# Tuning the formation energy of MgGeO3 (C2/c) by share of Mg replaced by Zn

At which share of Mg replaced by Zn does the formation energy of MgGeO3 (C2/c) come to -1.7591 eV/atom, within 0.0300 eV/atom? We answer this with calculations using PBEsol in Quantum ESPRESSO. We restrict the calculations to the settings 0, 25, 50, 75 and 100 %, since the setup admits no others.

At 100 %, the first calculation yields -1.6146 eV/atom. With the first setting at the edge of the range and its value too high, the search has only one direction to go. It proceeds to 50 %, which gives -1.9210 eV/atom.

A linear estimate from the last two runs places the target near 76 %. We run at 75 %, the closest setting available, and obtain -1.7681 eV/atom. This lies within the tolerance, and the search ends after three runs.